### Which of the crystals of four elements has the volume per atom we want

The question is which of 12 crystals of four elements reaches a volume per atom of 9.4 Å³, give or take 0.8 Å³. Each candidate gets its own PBE calculation in VASP. What we do know up front is the mean atomic mass of every candidate:

| candidate | structure | mean atomic mass (u) |
|---|---|---|
| Hg4TeSeS2 | P3m1 | 134.1 |
| LaTaP2Cl2 | R-3m | 75.5 |
| Co3Ni11As4P3 | P-6 | 57.9 |
| NaLiNi2O4 | P2/m | 26.4 |
| LaMg2Ni6Cu3 | P6_3/mmc | 60.9 |
| Cd3Br2Cl2F2 | Fmmm | 67.3 |
| Al2Ga3InN6 | Cm | 38.5 |
| La2LuScO6 | P4/mmm | 59.4 |
| SrSc2NbO6 | R32 | 36.6 |
| TbMn2OsB4 | Cmcm | 62.8 |
| Na4Te6CO | P-62m | 73.8 |
| HfTiTa2Si4 | Pmm2 | 87.6 |

So to pick the next candidate, we lean on what earlier results show for crystals of four elements: those with a higher mean atomic mass mostly have a larger volume per atom. We begin with Co3Ni11As4P3 and get a volume per atom of 12.0 Å³. Too high. Next is Al2Ga3InN6, whose mean atomic mass is lower at 38.5 u, and it gives 12.0 Å³. The value being too high, the search turns to NaLiNi2O4, which has a lower mean atomic mass (26.4 u). Its calculated value is 9.4 Å³. That does it: NaLiNi2O4 gives 9.4 Å³, which meets the target of 9.4 Å³ after three runs.